Here the biaxial strain in the (001) plane is varied until the minimum direct gap of WMo3O12 (Pm) comes to 4.18 eV, allowing 0.03 eV either way. Each run is an HSE06@PBE calculation in GPAW. All structures used here come from an earlier relaxation with rev-vdW-DF2. Of all the settings one might want, only 0, +1.5, +3 and +4.5 % can actually be computed.

The first run, at +1.5 %, gives 4.12 eV. Too low so far. To see which way the value moves, a second run at +3 % is needed, and it gives 4.28 eV. The search ends without a match. Settings +1.5 % and +3 % are neighbours, and their results bracket 4.18 eV, yet both fall outside the tolerance. Of the two, +1.5 % comes closest at 4.12 eV. Interpolating linearly between them puts the target at roughly +2.1 %.